The aim is to find the pressure at which the change in volume per atom of Sc3AlGa2N6 (Cm) comes to -6.6 %, within 0.3 %. Calculations with r2SCAN in the unnamed plane-wave code are used for this. The available settings are limited to 4, 8, 12 and 16 GPa, and no runs can be made at other values.

The first run, at 4 GPa, gives -2.6 %.

The first value, obtained at the extreme setting, exceeds the target. Only one side is left open, and the next run, with 8 GPa, gives -4.8 %.

Drawing a straight line through the last two results places the target at about 11.3 GPa. The run is made at 12 GPa, the nearest setting, and gives -6.7 %.

Since this is within the tolerance, the search is closed, having taken three runs in total.